**Screening crystals of space group I-42d for a target minimum direct gap**

To find which of 10 crystals of space group I-42d came to a minimum direct gap of 4.519 eV, within 0.200 eV, candidates were calculated singly in VASP 6.6.1 with HSE06. The geometries used here came from an earlier relaxation with r2SCAN. Each candidate's mean atomic mass had been known before the search and is given here.

| candidate | mean atomic mass (u) |
|---|---|
| Al2TeC | 48 |
| BeGeN2 | 27 |
| CdGeAs2 | 84 |
| ZrSe2 | 83 |
| SiS2 | 31 |
| In2SbAs | 107 |
| CdSnAs2 | 95 |
| BeSnP2 | 47 |
| CdSiAs2 | 73 |
| MgSiAs2 | 51 |

The choice of candidates followed earlier results for crystals of space group I-42d, in which a higher mean atomic mass mostly came with a smaller minimum direct gap. BeSnP2 was calculated first. Its minimum direct gap was 1.782 eV. The value lay below the target, so BeGeN2, with a lower mean atomic mass (27 u), followed. It gave 4.527 eV. BeGeN2 met the target with 4.527 eV, after two runs.